At which biaxial strain in the (111) plane does the strain normal to the plane of Al3In (Cu3Au type) reach 1.945 %, within 0.200 %? I ran MACE-MPA-0 calculations in MACE 0.3.16 to find out. The runs are limited to the following settings: -1.5, -0.75, +0.75 and +1.5 %.

The first calculation, at -0.75 %, gives 0.926 %. A crystal that is stretched in a plane usually gets thinner across it. Given that the value is too low, -1.5 % is the sensible next setting, and it gives 1.896 %. That meets the target of 1.945 % within the tolerance. The search is finished.